### Finding the pressure at which ScAuCl4 (C2/m) has the lattice parameter c we want

Here is the question. At which pressure does the lattice parameter c of ScAuCl4 (C2/m) reach 6.3787 Å, within 0.0400 Å? We answer it with PBE+D3(BJ) calculations in VASP 6.6.1. Nothing between the listed points is computed. The available settings are 0, 1.5, 3 and 6 GPa.

The search begins at 1.5 GPa, which gives 6.8553 Å. The value came out too high. What we know is that pressure usually shortens the lattice parameters. So 3 GPa is the sensible next step. It gives 6.6662 Å. Use the last two points for a linear estimate. That gives about 5.3 GPa. The available setting nearest to it is 6 GPa, with 6.3730 Å. This meets the target 6.3787 Å within the tolerance. No more runs are needed.

Below is the full list of runs. Each row is one run, in the order it was made.

```
pressure (GPa)   c (Å)
1.5             6.8553
3               6.6662
6               6.3730
```